Using VASP 6.6.1 and r2SCAN, the minimum direct gap of 12 crystals of space group Fdd2 is calculated candidate by candidate until one reaches 6.4 eV within 0.1 eV.

Before starting, we collect the mean nearest-neighbour distance of each candidate from earlier calculations in a table.

| candidate | mean nearest-neighbour distance (Å) |
|---|---|
| Ba3P4 | 2.6480 |
| Sr3As4 | 2.7725 |
| Sr3As2 | 3.0830 |
| Cs2Se | 3.5298 |
| TiP2S6 | 2.0621 |
| Sb2O3 | 1.9576 |
| Sr3Sb4 | 3.0963 |
| P2Se5 | 2.1522 |
| ZrP2S6 | 2.0797 |
| P2S5 | 1.9892 |
| P2O5 | 1.4992 |
| In2O3 | 2.1183 |

Earlier results for crystals of space group Fdd2 show that those with a larger mean nearest-neighbour distance mostly have a smaller minimum direct gap. This guides the choice of the next candidate. The first candidate is TiP2S6, whose minimum direct gap comes out as 1.7 eV. To bring the value up, the next candidate has a smaller mean nearest-neighbour distance: P2O5 (1.4992 Å). It returns 6.4 eV. With this crystal the search ends after two runs.